**Finding a match for a given formation energy in crystals that contain germanium**

Which of these 10 crystals that contain germanium has a formation energy of -0.70 eV/atom, within 0.09 eV/atom? We calculate the formation energy one candidate at a time, using PBEsol in VASP 6.6.1. The candidates and their volume per atom, as found in earlier calculations, are as follows.

```
candidate           volume per atom (Å³)
TiAgGe (I4/mmm)                   16.327
Co2NiPdGe4 (Pm)                   13.571
Ti3Co2PdGe3 (Amm2)                13.936
GePbC (P-3m1)                     20.115
MgCu2GeTe4 (I-4)                  27.925
Mg2GeSnO6 (Cm)                    11.826
ZrWSi2Ge2 (C2)                    15.502
ZrSi2Ge3 (P3m1)                   23.538
Si5Ge7 (R3)                       21.479
ZrSi2GeO8 (Pm)                     9.431
```

In earlier results for crystals that contain germanium, volume per atom and formation energy mostly rise together. A larger volume per atom points to a higher formation energy. The next candidate is picked on that basis.

Start: TiAgGe, with a formation energy of -0.33 eV/atom.

Above target. Next candidate: Ti3Co2PdGe3, whose volume per atom is smaller at 13.936 Å³. Result: -0.68 eV/atom.

That matches the target of -0.70 eV/atom. This is the crystal sought.